We looked for a formation energy of -1.0791 eV/atom, within 0.0900 eV/atom, among 9 crystals that contain zirconium. One candidate at a time was calculated with PBEsol in VASP. Previous calculations give the mean nearest-neighbour distance of all candidates. They are summarised in the table that follows.

```
candidate            mean nearest-neighbour distance (Å)
ZrSiGe2O8 (P3m1)                                   1.698
ZrCrN2 (R-3m)                                      2.132
ZrHf2TiO8 (P-42m)                                  1.989
ZrAs (NiAs type)                                   2.733
Zr2VN3 (Immm)                                      2.176
Zr3HfS8 (R-3m)                                     2.532
Zr3MoSi2 (Fmm2)                                    2.673
Zr3SnO8 (Pm-3m)                                    2.198
ZrMn6Al3As3 (P-6m2)                                2.532
```

Among crystals that contain zirconium, a larger mean nearest-neighbour distance mostly goes with a higher formation energy, according to earlier results. We use this to guide the search.

1. We started with ZrCrN2, which gave -1.2486 eV/atom.
2. Since the value was below the target, we chose a crystal with a larger mean nearest-neighbour distance. The choice was Zr3SnO8, at 2.198 Å, which gave -2.9989 eV/atom.
3. Zr3SnO8 did not follow the rule of thumb, since its result lay further from the target. The mean nearest-neighbour distance is thus only a partial guide. With the result below the target, we turned to ZrAs, whose mean nearest-neighbour distance of 2.733 Å is larger. It yielded -1.1376 eV/atom.

It is therefore the crystal that was looked for. The search required three runs.